## Finding the strain along [001] under uniaxial stress at which Ba2ZrTiO6 (Fm-3m) reaches a target band gap

For Ba2ZrTiO6 (Fm-3m), the aim is to find the strain along [001] under uniaxial stress at which the band gap comes to 3.78 eV, within 0.01 eV, using G0W0@PBE calculations in VASP. Before these calculations, all structures were relaxed with LDA. Only the settings 0, +1, +2 and +3 % were available for the runs.

Starting at +1 %, the calculation gives 3.87 eV. The value is too high. Which way to move is not yet known from one run, so +2 % is tried next and gives 3.78 eV. Since this result is close enough to the target of 3.78 eV, the search ends.